The aim is to establish the strain along [100] under uniaxial stress for which the minimum direct gap of LaYAl2O6 (I-42m) lies within 0.020 eV of 3.592 eV. To this end, runs at several settings were made with PBEsol in VASP 6.6.1. The available settings are restricted to -3.6, -2.4, -1.2 and 0 %, and no intermediate values can be computed.

At -2.4 %, the starting point, the result is 3.419 eV. The result lies below the target. To establish which way to move, a second run is made at -3.6 %, yielding 3.303 eV. The last step was in the wrong direction. A run on the opposite side, at 0 %, gives 3.605 eV. The result is thus close enough to the target, and the search is complete after three runs.